# NbN (rock salt): lattice parameter a as a function of pressure

The question addressed was at what pressure the lattice parameter a of NbN (rock salt) would be 4.3829 Å, with a tolerance of 0.0010 Å. It was answered by a series of PBEsol calculations in SIESTA 5.4.2. Runs were possible only at the following settings: 0, 1.5, 3 and 4.5 GPa.

The initial setting was 0 GPa, for which 4.3900 Å was obtained.
The current value was too high, and because pressure usually shortens the lattice parameters, the search turned to the side this implied. At 3 GPa the result was 4.3773 Å.
Drawing a straight line through the two most recent results gave an estimate of about 1.7 GPa. At 1.5 GPa, the nearest setting available, the value was 4.3831 Å.
The value was within the tolerance, so the search concluded after three runs.